I want to find, among 12 films with (010) faces that contain silicon, one with an ionisation energy of 3.840 eV, within 0.200 eV. I compute the candidates one after another with r2SCAN in VASP. All structures used here had first been relaxed with PBEsol. Before starting, I collect the known band gap of each candidate from earlier calculations in a table.

| candidate | crystal structure | film | band gap (eV) |
|---|---|---|---|
| SiO2(010) | Pna2_1 | 10.6 Å | 4.338 |
| Si2N2O(010) | Cmc2_1 | 5.5 Å | 3.125 |
| Si3GeSn2(010) | Imm2 | 8.3 Å, H-capped | 0.884 |
| Si2Sn(010) | Imm2 | 6.1 Å, H-capped | 1.302 |
| Ge2SiN4(010) | P2_1/m | 7.6 Å | 1.370 |
| SiGeO4(010) | Pmn2_1 | 17.3 Å | 3.774 |
| SnSiO4(010) | Pc | 5.3 Å | 3.320 |
| SiGeN2O(010) | Cm | 6.0 Å | 2.397 |
| MgSiP2(010) | Pna2_1 | 12.1 Å | 1.933 |
| Si2GeSnC2(010) | Cm | 6.9 Å | 0.377 |
| Zr3Si3Br2N6F4(010) | – | 7 Å, Br at the surface | 3.184 |
| CaMgSi(010) | Pnma | 6.6 Å | 0.200 |

For films with (010) faces that contain silicon, earlier results show the band gap and the ionisation energy mostly rising together: a larger band gap, a higher ionisation energy. I choose the candidates with this in mind.

The first candidate is SnSiO4(010), which gives 8.678 eV. Too high. The next candidate has a smaller band gap: CaMgSi(010) (0.200 eV). The result is 3.738 eV. This crystal is the one I was looking for, so the search ends here.